To answer at which biaxial strain in the (11-20) plane the band gap of SiC (wurtzite) reaches 2.629 eV within 0.010 eV, runs with r2SCAN in the unnamed code are carried out. Only the settings 0, +0.8, +1.6 and +2.4 % were available for the runs.

Starting at 0 %, the calculation gives 2.652 eV. A value that is too high at an end of the range leaves just one direction to go. So the search moves to +0.8 %. This run gives 2.592 eV. The search ends without a match. Between 0 % and +0.8 %, which are neighbours among the available settings, the result passes the target of 2.629 eV, yet both values stay outside the tolerance. Of the two, 0 % comes closest, at 2.652 eV, and linear interpolation places the target near +0.31 %.